Using VASP with PBE, we search for the biaxial strain in the (0001) plane that gives MgZnO2 (R3m) a maximum zone-centre phonon frequency without LO shift of 540 cm⁻¹, accepting any result within 2 cm⁻¹ of this value. Runs are available at -4.5, -3, -1.5 and 0 % and at no other setting.

The search opens with a run at 0 %, which gives 528 cm⁻¹.

The extreme setting used in the first run produced a value that was too low, which leaves only one side of the range open. The run with -3 % follows and gives 553 cm⁻¹.

From a straight line through the last two points, the target should lie at about -1.4 %. The closest setting that can be used is -1.5 %, which yields 539 cm⁻¹.

The result therefore agrees with the target of 540 cm⁻¹ within the tolerance, and no further runs are needed.